In this section, the pressure was sought at which the volume per atom of TiSi2 (Fddd) reached 13.79 Å³ to within 0.03 Å³. The runs were made with PBEsol in VASP 6.6.1. Only the settings 0, 1.5, 3 and 6 GPa were open to calculation.

Starting at 3 GPa, the calculation gave 13.54 Å³. The value obtained so far was too low. Since pressure lowers the volume per atom, the next run used 1.5 GPa, which gave 13.66 Å³. The last two runs, joined by a straight line, pointed to about -0.1 GPa. The next run was therefore made at 0 GPa, the nearest setting available, and gave 13.80 Å³. This lay within the tolerance of the target, and the search ended there after three runs.